To find the biaxial strain in the (001) plane for which the density of SiGe3O8 (P2) equals 5.645 g/cm³ within 0.008 g/cm³, we run a series of PBE calculations in VASP. The calculations are limited to a fixed set of settings, namely -1, -0.5, 0, +0.5 and +1 %.

Our first run is at 0 % and gives 5.680 g/cm³. It is well established that stretching a crystal usually lowers its density. With the current value too high, the sensible next choice is +1 %, and it yields 5.603 g/cm³. A linear estimate from the last two results puts the target near +0.45 %. We therefore run at +0.5 %, the closest available setting, and obtain 5.641 g/cm³. The result falls within the tolerance, which completes the search in three runs.

For reference, every run described above is collected in the following table, in the order it was carried out.

| strain (%) | density (g/cm³) |
|---|---|
| 0 | 5.680 |
| 1 | 5.603 |
| 0.5 | 5.641 |